Finding the biaxial strain in the (001) plane that gives BaTi2PbO6 (Imm2) the wanted density

At which biaxial strain in the (001) plane does the density of BaTi2PbO6 (Imm2) come to 7.08 g/cm³, within 0.01 g/cm³? We answer this with r2SCAN calculations in the unnamed code. The workflow supports runs at -1.5, -1, -0.5 and 0 % and at no other settings.

At −0.5 %, the first run gives 6.99 g/cm³.

So far the result is too low. We know that stretching a crystal usually lowers its density, and that points the search toward −1 %. The run with −1 % gave 7.03 g/cm³.

A linear estimate based on the last two runs gives about −1.62 %. The closest available choice is −1.5 %, which yields 7.08 g/cm³.

That falls within the tolerance, which finishes the search after three runs.